At what pressure does the lattice parameter c of Mg2ZnSnO4 (I4mm) reach 19.4479 Å, within 0.0200 Å? We answer this with PBEsol calculations in Quantum ESPRESSO. Only 0, 2, 4 and 6 GPa can be used as settings for the runs.

Starting at 4 GPa, we obtain 19.3048 Å.

Pressure usually shortens the lattice parameters, as is well established. With the value too low, the search moves to 2 GPa and obtains 19.4491 Å. That is within the tolerance of the target, so the search stops here.